Aim: among 9 bismuth-doped crystals, find one with a change in volume per atom of 2.917 % (tolerance 0.100 %). Each candidate is calculated in turn with N12, using VASP 6.6.1.

Distance to the site's neighbours for each candidate, from earlier calculations:

```
candidate   crystal structure                      defect  mean distance to neighbours (Å)
ZnGeAs2                 I-42d  Bi-doped, cell of 32 atoms                            2.737
Cu2HgSnSe4              I-42m  Bi-doped, cell of 40 atoms                            2.763
Cu                        fcc  Bi-doped, cell of 27 atoms                            2.680
Ti2AlN               P6_3/mmc  Bi-doped, cell of 32 atoms                            2.717
Ge                    diamond  Bi-doped, cell of 32 atoms                            2.721
HgTe              zinc blende  Bi-doped, cell of 32 atoms                            3.026
Ca3SiO                   Imma  Bi-doped, cell of 40 atoms                            3.372
ZrSiO4               I4_1/amd  Bi-doped, cell of 48 atoms                            2.027
Cu2ZnSnSe4              I-42m  Bi-doped, cell of 40 atoms                            2.805
```

Within bismuth-doped crystals, earlier results suggest that a larger distance to the site's neighbours mostly means a smaller change in volume per atom. Candidates picked with that in mind.

For Bi-doped Cu, taken first, the calculated change in volume per atom is 5.294 %. Too high, so next a crystal with a larger distance to the site's neighbours: Bi-doped Ca3SiO (distance to the site's neighbours 3.372 Å), which gives 1.311 %. The last two results, joined by a straight line, meet the target at a distance to the site's neighbours of about 3.093 Å. Of the remaining crystals, Bi-doped HgTe (3.026 Å) is closest. It gives 2.198 %. A straight line through the last two results puts the target at a distance to the site's neighbours of about 2.746 Å. Nearest of those left is Bi-doped ZnGeAs2, at 2.737 Å, and it gives 2.905 %. Target reached: Bi-doped ZnGeAs2 gives 2.905 %. Done in four runs.